Selection from crystals of three elements by transverse speed of sound

To identify which of 12 crystals of three elements has a transverse speed of sound of 1.357 km/s, within 0.100 km/s, candidates are calculated singly with PET-OMAD-S in UPET. The candidates and their known mean atomic mass are as follows.

| candidate | structure | mean atomic mass (u) |
|---|---|---|
| Sc3GaPb | Pm-3m | 82.36 |
| Cd8Cu3Pt | Pm-3m | 107.08 |
| WGeO4 | I4_1md | 53.41 |
| Na4HI3 | Pm-3m | 59.21 |
| Nb2SiC | P-6m2 | 56.48 |
| Cd2TeSe | P-4m2 | 107.85 |
| Al3Ru4Ge | Im-3m | 69.73 |
| Ge2SnPb | P3m1 | 117.79 |
| TiMo2N3 | P2/m | 46.96 |
| Al2BP3 | P3m1 | 26.28 |
| Si8SnC3 | Cm | 31.62 |
| AlGa5As6 | Cm | 68.76 |

Among crystals of three elements, those with a higher mean atomic mass have mostly had a lower transverse speed of sound in earlier results, and the search uses this as a guide.

The calculation for WGeO4, chosen first, gives a transverse speed of sound of 3.319 km/s.

Since the value exceeds the target, a crystal with a higher mean atomic mass is chosen next. This is Cd8Cu3Pt, at 107.08 u, which gives 1.307 km/s.

The search ends here, since this crystal meets the target within the tolerance.